We want the strain along [110] under uniaxial stress at which NiAu3 (Cu3Au type) has a density of 17.283 g/cm³. A deviation of up to 0.006 g/cm³ is acceptable. The calculations use PBEsol in GPAW. Runs are available only at -1.5, 0, +1.5 and +3 %.

The starting point is 0 %. There the value is 17.238 g/cm³. So far the value is too low. We know that stretching a crystal usually lowers its density. The search therefore moves to −1.5 %. The result is 17.285 g/cm³. This falls within the tolerance. No further runs are needed.